Protocol: the pressure needed for a target change in volume per atom of ZnCd3S4 (P-43m)

Aim: the pressure that brings the change in volume per atom of ZnCd3S4 (P-43m) to −3.09 %, within 0.40 %. Method: PET-MAD-S 1.6 in UPET 0.3.1. My calculations are restricted to the settings 1.5, 3, 4.5 and 6 GPa, so I cannot evaluate any value in between.

At 1.5 GPa, the first calculation yields −2.21 %. Because the starting setting was already at the edge of the range and its result was too high, the search can only move in one direction. I take 3 GPa and obtain −4.20 %. I stop here with no setting inside the tolerance. The results for the adjacent settings 1.5 GPa and 3 GPa lie on either side of −3.09 %. Of these, 1.5 GPa comes closer, at −2.21 %. Interpolating linearly between them, I would expect the target at about 2.2 GPa.